### Finding the biaxial strain in the (0001) plane that gives Al4Se3S (P3m1) a desired volume per atom

At which biaxial strain in the (0001) plane does the volume per atom of Al4Se3S (P3m1) come to 24.24 Å³, within a tolerance of 0.04 Å³? To answer this, a series of PBE+D3(BJ) calculations was run in GPAW. Calculations are available only at -0.8, 0, +0.8 and +1.6 %, so the answer can be given only in terms of these settings.

Starting at 0 %, the first run returns 23.68 Å³.

It is established that stretching a crystal usually gives it more volume. As the value found up to this point is too low, the search continued at +1.6 %, where the calculation gave 24.22 Å³.

Since this agrees with the target of 24.24 Å³ within the tolerance, no further runs are needed.